We looked for a crystal among 13 point defects in crystals that contain oxygen whose substitution energy is 6.034 eV, with a tolerance of 0.400 eV. Each candidate was calculated in turn with LDA in VASP. Here are the changes in volume per atom of all the candidates, as found in earlier calculations.

| candidate | crystal structure | defect | change in volume (%) |
|---|---|---|---|
| MgZnCd2O4 | P3m1 | Al-doped, cell of 32 atoms | -2.449 |
| BaSnO3 | cubic perovskite | F-doped, cell of 40 atoms | 2.113 |
| Mg2SiGeO6 | R3 | Cu-doped, cell of 40 atoms | 0.068 |
| La2Si3O9 | P6_3/m | Al-doped, cell of 28 atoms | -0.405 |
| GeFe2O4 | spinel | Ga-doped, cell of 28 atoms | 0.201 |
| Mg2PtO4 | Imma | Ag-doped, cell of 28 atoms | 2.513 |
| PbO2 | Pbcn | Sb-doped, cell of 24 atoms | 0.195 |
| TiSiO4 | Cmmm | Ga-doped, cell of 24 atoms | -0.322 |
| HfGeO4 | Cmmm | Ga-doped, cell of 24 atoms | 1.120 |
| SrTiO3 | cubic perovskite | Hf-doped, cell of 40 atoms | 2.146 |
| BaTiO3 | cubic perovskite | Sn-doped, cell of 40 atoms | 1.457 |
| SrCaO2 | R-3m | P-doped, cell of 28 atoms | 4.995 |
| LiAlO2 | R-3m | Cd-doped, cell of 64 atoms | 5.042 |

Previous results for point defects in crystals that contain oxygen suggest that the change in volume per atom and the substitution energy tend to rise together: a larger change in volume per atom mostly means a higher substitution energy. We let this guide our choice.

We started with Ga-doped TiSiO4, which gives 5.165 eV.

That falls short of the target. Moving to a larger change in volume per atom, we tried Ga-doped GeFe2O4 at 0.201 %, which gives -0.842 eV.

This goes against the rule of thumb: Ga-doped GeFe2O4 takes us further from the target. Clearly the change in volume per atom does not decide everything, so we continued. Since the value is too low, the next candidate should have a larger change in volume per atom. We chose P-doped SrCaO2, with 4.995 %, and found 7.344 eV.

This is higher than we want, so we went to Ag-doped Mg2PtO4, whose change in volume per atom of 2.513 % is smaller. We get 6.075 eV.

So this is the crystal we were looking for.